To find which of 13 films that contain tellurium reaches an electron affinity of 3.39 eV within 0.07 eV, the electron affinity is calculated for one candidate after another with r2SCAN in VASP. Earlier calculations give the band gap of each candidate:

```
candidate          crystal structure                    film  band gap (eV)
Cd3TeSe2(110)                 Cmc2_1                   8.7 Å          1.923
NaLaTe2(10-10)                  R-3m                   4.0 Å          0.951
GaHgSbTe(11-20)                  R3m                   6.6 Å          0.521
TiRuTe(110)             half-Heusler                   6.4 Å          0.242
Zn2BeTeS2(010)                  Imm2                   5.9 Å          1.266
MgHgTe2(11-20)                   R3m                   4.6 Å          2.284
RhAsTe(001)                    P2_13                  12.3 Å          0.225
MgCdTe2(11-20)                  P3m1                   4.6 Å          3.055
Zn4TeSe2S(100)                 I-42m                   8.5 Å          0.850
Hg3TeSe2(110)                      –  7 Å, Se at the surface          0.662
MgZnTe2(11-20)                   R3m                   4.4 Å          3.154
Cd2TeS(11-20)                    R3m                   6.5 Å          1.902
Cd2HgTe2Se(11-20)               P3m1                   6.8 Å          1.367
```

Earlier results for films that contain tellurium show that those with a larger band gap mostly have a smaller electron affinity. This guides the choice.

Run 1 is RhAsTe(001). Its electron affinity is 4.71 eV.

The result exceeds the target. Next is a crystal with a larger band gap, MgHgTe2(11-20) (2.284 eV), which gives 3.41 eV.

This is the crystal that was looked for, after two runs.